**Picking a candidate from crystals of space group P4/mmm by formation energy**

Among 8 crystals of space group P4/mmm, we want one whose formation energy is -1.3072 eV/atom, within 0.1000 eV/atom. The formation energy is calculated for each candidate in turn, with PBEsol in VASP 6.6.1. Each candidate's mean atomic mass is known beforehand and is listed here.

| candidate | mean atomic mass (u) |
|---|---|
| Cs2CdSnCl6 | 71.0 |
| Ba2SrPbO | 117.1 |
| ZrZn2Ge | 73.7 |
| LiPdPt6 | 160.5 |
| HfTiO4 | 48.4 |
| Sr2HfMnO6 | 50.5 |
| CaGe2Sn | 76.0 |
| NaBiTe2 | 121.8 |

Earlier results for crystals of space group P4/mmm show that a higher mean atomic mass mostly goes with a higher formation energy. We use that to guide the choice.

The first candidate is CaGe2Sn, and its formation energy comes out at -0.3296 eV/atom.

Above target, so on to HfTiO4, where the mean atomic mass is lower (48.4 u). It gives -3.2337 eV/atom.

A linear estimate from the last two points lands at about 66.7 u for mean atomic mass. The closest remaining candidate is Cs2CdSnCl6 (71.0 u), which gives -1.4980 eV/atom.

The straight line through the two most recent results hits the target at about 73.5 u in mean atomic mass. Nearest remaining is ZrZn2Ge, at 73.7 u, giving -0.4396 eV/atom.

Summary of where the search ended: after four runs, the results and the guiding rule point to a mean atomic mass between 71.0 u and 73.7 u. None of the candidates we have not yet tried sits in that window. For reference, the nearest value we found was -1.4980 eV/atom, for Cs2CdSnCl6.